Searching among crystals of two elements for a chosen maximum zone-centre phonon frequency without LO shift

Among 11 crystals of two elements, the search is for a crystal with a maximum zone-centre phonon frequency without LO shift of 567.01 cm⁻¹, allowing 20.00 cm⁻¹. Each candidate's maximum zone-centre phonon frequency without LO shift is computed in turn with LDA in SIESTA.

Earlier calculations provide the mean nearest-neighbour distance of each candidate, as listed below.

| candidate | structure | mean nearest-neighbour distance (Å) |
|---|---|---|
| BaGe2 | CdI2 type | 2.818 |
| FeN | zinc blende | 1.800 |
| ScAu2 | cubic Laves | 2.852 |
| Ge3C | P-4m2 | 2.158 |
| NiRu2 | Immm | 2.566 |
| NbW | Cmmm | 2.755 |
| CaSe2 | I4/mmm | 2.667 |
| Ge3Pb | Cmcm | 2.516 |
| Hf2Ag | I4/mmm | 2.934 |
| HfB2 | P6/mmm | 2.022 |
| FeSi | P2_13 | 2.244 |

Previous results for crystals of two elements reveal that the mean nearest-neighbour distance and the maximum zone-centre phonon frequency without LO shift tend to move in opposite directions, those with a larger mean nearest-neighbour distance mostly having a lower maximum zone-centre phonon frequency without LO shift. This helps to narrow the search.

The first calculation, for FeN, yields 666.03 cm⁻¹.

The result exceeds the target, and the search turns to a larger mean nearest-neighbour distance. The choice is HfB2, at 2.022 Å, which yields 848.87 cm⁻¹.

Despite its mean nearest-neighbour distance, HfB2 leaves the value further from the target than before. The guide is imperfect, and the search goes on from here. With the value above the target, Ge3Pb is chosen for its larger mean nearest-neighbour distance of 2.516 Å. Its result is 264.04 cm⁻¹.

A linear estimate from the last two results gives a mean nearest-neighbour distance of about 2.260 Å. FeSi is nearest among those left. Its mean nearest-neighbour distance is 2.244 Å, and it gives 489.92 cm⁻¹.

The target should lie near a mean nearest-neighbour distance of 2.151 Å, by a straight line through the last two results. Ge3C has 2.158 Å, the nearest value left. The calculation gives 563.86 cm⁻¹.

This crystal fulfils the requirement, and no further candidates need to be examined.